The aim is to find the pressure that brings the lattice parameter a of Li2CuBi (Heusler) to 6.300 Å with a tolerance of 0.020 Å. Calculations are carried out at the WC level in GPAW. Runs are available exclusively at 0, 4, 8, 12 and 16 GPa, and no intermediate settings were examined.

The search begins at 0 GPa, where the value is 6.447 Å.
The present value is too high. Because pressure usually shortens the lattice parameters, the appropriate next setting is 8 GPa, and this yields 6.167 Å.
A linear estimate from the two latest runs gives approximately 4.2 GPa. Running at the nearest available setting, 4 GPa, yields 6.287 Å.
The target is reproduced within the tolerance, and the search terminates at this point.